Screening crystals that contain bismuth for a chosen formation energy

I looked among 11 crystals that contain bismuth for a formation energy of -0.707 eV/atom, within 0.060 eV/atom. The formation energy was calculated for one candidate after another, with PBE+D3(BJ) in VASP.

For each candidate, the mean nearest-neighbour distance is already known from earlier calculations. I collect these values in the following table.

| candidate | mean nearest-neighbour distance (Å) |
|---|---|
| WBiBr (P-6m2) | 2.793 |
| LaBiSe2O (P4/nmm) | 2.602 |
| Bi2Sb2Se3S3 (R3m) | 2.784 |
| Bi4Te4SeS (C2/m) | 3.031 |
| Bi4S4Br3Cl (Pm) | 2.758 |
| AuBiCl4 (C2/m) | 2.695 |
| BiSb3Te2Se2S2 (Cm) | 2.809 |
| Li2AuBi (F-43m) | 2.886 |
| AlBiO3 (cubic perovskite) | 2.039 |
| NbBiBr (P3m1) | 2.777 |
| ZnBi2Se4 (R-3m) | 2.780 |

I relied on a trend seen in earlier results for crystals that contain bismuth: where the mean nearest-neighbour distance is larger, the formation energy is mostly higher as well.

My first calculation was for NbBiBr. The result is -0.329 eV/atom. Too high, so I looked for a smaller mean nearest-neighbour distance and took LaBiSe2O (2.602 Å). The result is -1.781 eV/atom. A straight line through the last two results puts the target at a mean nearest-neighbour distance of about 2.731 Å. Of the remaining candidates, Bi4S4Br3Cl comes closest (2.758 Å), and it gives -0.746 eV/atom. So this is the crystal that the search was meant to find, reached after three runs.